# Picking from crystals of three elements the crystal closest to a target mean nearest-neighbour distance

We look among 10 crystals of three elements for one whose mean nearest-neighbour distance is 2.130 Å, to within 0.030 Å. Each candidate is calculated separately with PBEsol in VASP.

The table lists the known mean atomic mass of each candidate.

\begin{tabular}{lrr}
\hline
candidate & structure & mean atomic mass (u) \\
\hline
CaZrO3 & Cmcm & 35.9 \\
LuTaO4 & Pnc2 & 70.0 \\
RbNbO3 & P4mm & 45.3 \\
Cd5Se3S2 & C2/m & 86.3 \\
Hf2Ti5N7 & Immm & 49.6 \\
ZrTiS4 & I-4 & 44.6 \\
ZrSiO4 & P-42\_1m & 30.6 \\
TaW2Mo & Pmmm & 161.1 \\
RbNaO & P4/nmm & 41.5 \\
In2HgS4 & spinel & 79.8 \\
\hline
\end{tabular}

For crystals of three elements, earlier results point one way: a higher mean atomic mass mostly comes with a larger mean nearest-neighbour distance. The choice of candidate follows this.

In2HgS4 first. Its mean nearest-neighbour distance is 2.565 Å.

Above target. Next is CaZrO3, with a lower mean atomic mass of 35.9 u. Result: 2.146 Å.

That fits, so the search stops with this crystal after two runs.